Target minimum direct gap for BN (wurtzite): scan of shear strain between [1-100] and [11-20]

Sought: the shear strain between [1-100] and [11-20] at which BN (wurtzite) has a minimum direct gap of 8.14 eV, within 0.03 eV. Calculations with LDA in CP2K. Only the settings 0, +1.12, +2.25 and +3.38 % are available for runs.

At +3.38 % the value is 7.86 eV. The first run used the extreme setting, and its value was too low, so only settings on one side remain. Next is +1.12 %, giving 8.21 eV. The target lies between the results at +1.12 % and +3.38 %, so next +2.25 %: 8.04 eV. The available settings cannot reach 8.14 eV within tolerance. It falls between the results for the neighbours +1.12 % and +2.25 %, of which +1.12 % is nearer at 8.21 eV. Linear interpolation suggests a setting of about +1.6 %.

The runs described above, in order:

| strain (%) | minimum direct gap (eV) |
|---|---|
| 3.38 | 7.86 |
| 1.12 | 8.21 |
| 2.25 | 8.04 |